The aim was to find the biaxial strain in the (001) plane at which the band gap of SiO2 (I4/mmm) reached 5.975 eV within 0.005 eV. This was determined from r2SCAN calculations in VASP 6.6.1. The grid of settings comprised 0, +0.5, +1 and +1.5 % only.

The search began at 0 %, where the value was 6.071 eV. A value that was too high came from the first run, which used an extreme setting. The remaining settings all lay on one side, so +0.5 % was taken next, with a result of 6.051 eV. Since the previous step was in the correct direction but too small, a run at +1.5 %, further along, was carried out. It yielded 5.975 eV. This lay close enough to the target of 5.975 eV, and the search stopped after three runs.